Here the question is at what strain along [11-20] under uniaxial stress the transverse strain of WN (WC type) comes to 0.36 % within 0.04 %, and it is answered by PBE calculations run in the unnamed plane-wave code. Runs are restricted to -1.5, -0.75, +0.75 and +1.5 %.

The first run, at +1.5 %, gives −0.36 %.
Because a crystal that is stretched in one direction usually shrinks across it, a result that is too low points to +0.75 % as the next setting. That run gives −0.19 %.
From a straight line through the two most recent results, the target should be met at roughly −1.68 %. At −1.5 %, the nearest available setting, the result is 0.38 %.
This lies within the tolerance, so the search ends here.